This search asks which of 15 crystals that contain tin reaches a minimum direct gap of 0.32 eV, within 0.07 eV. We use LDA in GPAW 26.7.0 and calculate one candidate at a time. The structures themselves come from an earlier relaxation with rev-vdW-DF2, not from the method used for the properties. For each candidate we already know the mean atomic mass, as the following table shows.

```
candidate    structure  mean atomic mass (u)
Sn4Se3S           Pmm2                 92.98
CaSn2O3         P4/nmm                 54.25
Ge3SnTe2Se2         Pm                 93.72
ZnGeSn2O4           Cm                 54.93
Sn4SeS3           Imm2                 81.25
HfSnO3             R-3                 69.04
SiSnS2F2        Pmn2_1                 41.49
ZnSnO2            P4mm                 54.02
SiSnP2             R3m                 52.19
SnS               Pnma                 75.38
MgCdSn2O4           Pm                 54.77
SnPb2I6           P3m1                143.83
Sn4TeSeS2         Pmm2                 93.19
SnBi2Sb2Te7       P3m1                139.45
MgGe2Sn3O6        P4mm                 51.81
```

Our choice was guided by earlier results for crystals that contain tin, which show that those with a higher mean atomic mass mostly have a smaller minimum direct gap. The first candidate is SiSnP2, and its minimum direct gap comes out as 1.12 eV. This is too high, so we next take a crystal with a higher mean atomic mass: Sn4SeS3, whose mean atomic mass is 81.25 u. It gives 0.41 eV. Drawing a straight line through the last two results, we expect the target near a mean atomic mass of 84.93 u. The closest remaining candidate is Sn4Se3S (92.98 u), which yields 0.28 eV. This crystal is therefore the one we set out to find, with 0.32 eV as the target, and no further candidates needed checking.